The target is a bulk modulus of 73 GPa, within 5 GPa, among 13 crystals of three elements. Calculations with PET-MAD-S 1.6 in UPET 0.3.1 were done for one candidate at a time. The table below lists the mean nearest-neighbour distance of each candidate, taken from earlier calculations.

```
candidate          mean nearest-neighbour distance (Å)
Si4GeSn (C222)                                   2.424
Sc4Te2Se (R-3m)                                  2.843
Y3GeF5 (P-62m)                                   2.320
InB3P4 (P-43m)                                   2.103
TiTaRu2 (Heusler)                                2.706
In8CuAu (C222)                                   2.748
Y3GaP4 (Pm-3m)                                   2.809
Cu2PdH2 (I4/mmm)                                 1.784
Si2SnN4 (Pm)                                     1.792
CaCd2Sb2 (P-3m1)                                 2.946
Ba4ClF7 (Pm)                                     2.623
La2Br3F3 (P-6)                                   2.727
ZrTaN2 (P-6m2)                                   2.225
```

For crystals of three elements, earlier results suggest that a larger mean nearest-neighbour distance usually goes with a lower bulk modulus. This trend helped to decide which candidate to try next.

I began with TiTaRu2, which gives 169 GPa. The value is above the target, so the next candidate has a larger mean nearest-neighbour distance. This is CaCd2Sb2 (2.946 Å), which gives 42 GPa. A linear estimate based on the last two results suggests a mean nearest-neighbour distance of about 2.887 Å. Of the remaining crystals, Sc4Te2Se (2.843 Å) lies nearest to this, and its result is 69 GPa. This is within the tolerance, so this crystal is the one that was being looked for.